For GaSb (zinc blende), we look for the share of Ga replaced by Al that gives a Debye temperature of 267.7 K (within 2.0 K). Calculations with PBEsol in VASP 6.6.1 will tell us. We can only run the calculation at a fixed set of settings. These are 0, 25, 50, 75 and 100 %.

Run one, at 25 %, gives 261.4 K. That is too low. One run does not tell us which way to go. So we make a second run, at 0 %. It gives 248.0 K. The last step went the wrong way. So we go to the other side, to 75 %. It gives 273.6 K. A linear estimate gives about 58 %. We pick 50 %, the closest available setting. The run gives 267.2 K. The result lies within the tolerance. The search is over after four runs.